For CaZn2P2 (P-3m1), the pressure is varied until the minimum direct gap reaches 1.322 eV within 0.030 eV. Each run is a PBEsol calculation in GPAW 26.7.0. The data set covers 0, 5, 10 and 20 GPa and no intermediate settings.

A first calculation at 0 GPa yields 1.024 eV.

Starting from an end of the range produced a value that was too low, so all remaining candidates lie on one side. Next in line is 5 GPa, with a result of 1.148 eV.

By a linear estimate from the last two runs, the target lies at about 12.0 GPa. Running at 10 GPa, the nearest available setting, gives 1.245 eV.

Since the direction was right but the step too small, 20 GPa comes next, with 1.385 eV.

No setting meets the tolerance. The target of 1.322 eV lies between the results for 10 GPa and 20 GPa, which are neighbouring settings, but neither is close enough. The closer one is 20 GPa, with 1.385 eV. A straight line between the two results reaches the target at about 15.5 GPa.